Using PBEsol+D3(BJ) in GPAW, we look for the biaxial strain in the (001) plane at which InHF2 (P4/mmm) has a minimum direct gap of 2.505 eV, give or take 0.010 eV. The workflow supports runs at -2.4, -1.6, -0.8 and 0 % and at no other settings.

Our first run is at 0 % and gives 2.223 eV. A first run at the outermost setting gave a value that was too low. The only way to go from there is toward the other end, so we tried -0.8 % next and got 2.315 eV. A linear estimate based on the last two runs gives about -2.45 %. The closest available choice is -2.4 %, which yields 2.501 eV. That is within the tolerance, so the search stops here.

Here is a summary of all the runs above, listed in the order we ran them.

| strain (%) | minimum direct gap (eV) |
|---|---|
| 0 | 2.223 |
| -0.8 | 2.315 |
| -2.4 | 2.501 |